The search covers 10 crystals that contain zirconium, looking for a c-axis Drude plasma energy of 3.9 eV give or take 0.2 eV. Each candidate is calculated in turn, with r2SCAN in the unnamed code. Values of volume per atom for the candidates come from earlier calculations and are given below.

| candidate | structure | volume per atom (Å³) |
|---|---|---|
| Zr2PC | P-3m1 | 15.7 |
| ZrS | P4/nmm | 18.0 |
| Zr2TiN3 | I4/mmm | 11.3 |
| ZrNiGe | P6_3mc | 15.9 |
| Zr2Ta2CN | P3m1 | 15.0 |
| Zr2WN3 | P-3m1 | 11.3 |
| ZrHfRuN3 | P3m1 | 11.0 |
| Zr2NbCN2 | I4mm | 11.9 |
| ZrHfN2 | P-6m2 | 11.8 |
| Zr2VC3 | P-3m1 | 11.6 |

For crystals that contain zirconium, earlier results link a larger volume per atom with a lower c-axis Drude plasma energy in most cases. That trend steers the choice of candidate.

The search starts with Zr2NbCN2, whose c-axis Drude plasma energy comes out at 3.6 eV. Below the target, so the search moves to a smaller volume per atom. Zr2VC3, with 11.6 Å³, gives 4.0 eV. Having found the crystal that meets the target, the search stops after two runs.